## LaCuS2 (P2_1/c): adjusting pressure to reach a chosen minimum direct gap

This search fixes the pressure for which LaCuS2 (P2_1/c) reaches a minimum direct gap of 1.022 eV, give or take 0.002 eV. Calculations: PBEsol, CP2K. The only settings we can calculate are 0, 4, 8 and 16 GPa.

Starting point 8 GPa. Result: 0.934 eV. Too low so far, and the direction is unclear from a single run. We add a run at 0 GPa: 1.028 eV. Since the results at 0 GPa and 8 GPa bracket the target, we try 4 GPa, which lies in between, and get 1.022 eV. This meets the target of 1.022 eV, so no further runs are needed.